The goal is a crystal with an electron affinity of 4.2 eV, within 0.1 eV, from among 11 films that contain aluminium. Each candidate is computed separately using HSE06@PBE in GPAW. The crystal structures were relaxed beforehand with PBEsol.

Values of the band gap from earlier calculations are given below for all candidates.

| candidate | crystal structure | film | band gap (eV) |
|---|---|---|---|
| Al2GaP3(11-20) | P3m1 | 9.7 Å | 1.7 |
| Al2BP3(100) | I-4m2 | 7.2 Å | 1.0 |
| AlInAsP(010) | Cc | 4.1 Å | 2.6 |
| Al3InAs4(010) | Cm | 8.2 Å | 1.8 |
| AlGa2As3(010) | Cm | 6.0 Å | 0.8 |
| AlGaPN(010) | Cm | 5.2 Å | 2.0 |
| AlAgO2(11-20) | R-3m | 4.3 Å | 2.8 |
| AlGaInN3(11-20) | P3m1 | 4.9 Å | 1.9 |
| Al2AsP(11-20) | R3m | 11.8 Å | 1.8 |
| LiAlS2(11-20) | P3m1 | 7.5 Å | 3.8 |
| YAl2N3(110) | Cmc2_1 | 10.0 Å | 3.1 |

For films that contain aluminium, earlier results indicate that the electron affinity is mostly smaller where the band gap is larger. This serves as a guide.

Starting with Al2GaP3(11-20), the result is 4.4 eV.

The result exceeds the target. The next candidate should have a larger band gap, and AlGaInN3(11-20), at 1.9 eV, is chosen. It yields 4.2 eV.

This crystal fulfils the condition. The search ends after two runs.